This section asks which pressure gives Bi2S2O (P4/nmm) a lattice parameter a of 3.89 Å, within 0.01 Å, and answers it with rev-vdW-DF2 calculations in VASP 6.6.1. Calculations can be done at 0, 2, 4 and 8 GPa and at no other setting.

Starting at 4 GPa, the result is 3.93 Å.

It is known that pressure usually shortens the lattice parameters. With the current value too high, the search continues at 8 GPa, which yields 3.89 Å.

With this value the target of 3.89 Å is met, and no further run is needed.